# Finding a specified minimum direct gap among crystals that contain nitrogen

The question is which of 11 crystals that contain nitrogen has a minimum direct gap of 6.075 eV, within 0.200 eV. We calculate the minimum direct gap for one candidate at a time, with r2SCANh in VASP. The calculations used structures that had first been relaxed with PBEsol.

The table below lists the mean atomic mass of each candidate, which is already known.

| candidate | mean atomic mass (u) |
|---|---|
| AlGa2N3 (P6_3mc) | 35 |
| ScAl2GaN4 (P-42m) | 28 |
| Al2Ga3InN6 (P31m) | 38 |
| Sc3Si6N11 (P4bm) | 23 |
| Si3N4 (P6_3/m) | 20 |
| Ti2N2O (Cmc2_1) | 28 |
| ScN (P6_3/mmc) | 29 |
| AlN (WC type) | 20 |
| GaInN2 (P3m1) | 53 |
| AlN (rock salt) | 20 |
| BN (wurtzite) | 12 |

Previous results for crystals that contain nitrogen suggest a rule we can use here: a higher mean atomic mass mostly comes with a smaller minimum direct gap. We pick candidates accordingly.

For AlGa2N3, the first candidate, the minimum direct gap is 3.736 eV.

The value falls short of the target. A candidate with a lower mean atomic mass is Sc3Si6N11 (23 u), and its result is 3.742 eV.

That is too low, so a crystal with a lower mean atomic mass is next: BN, with a mean atomic mass of 12 u. It gives 9.842 eV.

The result is above the target. We therefore choose a candidate with a higher mean atomic mass, namely Si3N4 (20 u), and obtain 5.999 eV.

Hence this crystal is the one we set out to find, and the search ends.